# A search among crystals that contain fluorine for a chosen mean nearest-neighbour distance

Using MACE-MPA-0 in MACE 0.3.16, I calculated the mean nearest-neighbour distance for one candidate at a time, to find which of 15 crystals that contain fluorine reaches 2.0339 Å within 0.0200 Å.

Below is the mean atomic mass of every candidate, which did not need to be calculated:

```
candidate                 mean atomic mass (u)
LaOF (R-3m)                              57.97
BaPdF4 (I4/mcm)                          53.29
BaZnF4 (Cmc2_1)                          46.45
PbF2 (Pnma)                              81.73
NaHF2 (R-3m)                             15.50
Rb2KInF6 (Fm-3m)                         43.88
CaLiVF6 (P-31c)                          23.55
RbVF3 (cubic perovskite)                 38.68
Cs3PtF5 (P4/mbm)                         76.53
CsRbHfF6 (P3m1)                          56.76
Cs2NaFeF6 (Fm-3m)                        45.86
Pb2ClOF (Cmme)                           96.97
NaLi2CrF6 (Fm-3m)                        20.29
CoNiF4 (Cmmm)                            32.27
NaAsF6 (R-3)                             26.49
```

The search was guided by a trend seen in earlier results for crystals that contain fluorine, namely that a higher mean atomic mass mostly comes with a larger mean nearest-neighbour distance. For Rb2KInF6, the first candidate, the result was 2.3886 Å. The result being too high, the next candidate was NaHF2, which has a lower mean atomic mass (15.50 u). It gave 1.4547 Å. On a straight line through the two latest results, the target corresponds to a mean atomic mass of about 33.10 u. Among the remaining crystals, CoNiF4 is closest at 32.27 u. It gave 2.0416 Å. This is the crystal sought. The search took three runs in total.